We search 16 crystals of space group F-43m for one with a mean nearest-neighbour distance of 2.414 Å, allowing 0.020 Å either way. Each candidate is calculated on its own, with LDA in the unnamed plane-wave code.

We already have the mean atomic mass for all candidates, as listed here:

```
candidate   mean atomic mass (u)
MgZnAl4O8                  23.26
TiNi5                      56.89
HfGeO4                     52.52
LaAlSnPbO6                 58.78
LaNbAlPbO6                 56.20
HfNi5                      78.66
HfTiO4                     48.39
LaHfAlPbO6                 64.76
Si7SnC8                    25.71
BaSrTiSnO6                 48.75
LaTiAlPbO6                 51.70
HfSnO4                     60.20
LaZrAlPbO6                 56.03
BaNaTiBiO6                 51.32
ZrNi5                      64.11
MgZnIn4O8                  48.35
```

For crystals of space group F-43m, a higher mean atomic mass mostly goes with a larger mean nearest-neighbour distance, as earlier results show. That helps us decide which candidate to try.

For LaNbAlPbO6, the first one we try, the mean nearest-neighbour distance is 2.061 Å. Since the result is too low, the next candidate should have a higher mean atomic mass. We take HfNi5 (78.66 u) and get 2.425 Å. We have found our crystal, so the search is finished.